# Tuning the density of Co2Cu11Ag3 (P3m1): a search over strain along [0001] under uniaxial stress

To find the strain along [0001] under uniaxial stress giving Co2Cu11Ag3 (P3m1) a density of 9.941 g/cm³ (tolerance 0.005 g/cm³), a series of LDA calculations was carried out in VASP. Runs can be carried out at -2.4, -1.6, -0.8 and 0 %, and nowhere in between.

The first run, at 0 %, gives 9.903 g/cm³.

At this stage the result is too low. It is known that stretching a crystal usually lowers its density, so the search moved to -0.8 %, which gave 9.939 g/cm³.

That is close enough to the target of 9.941 g/cm³, and the search stops after two runs.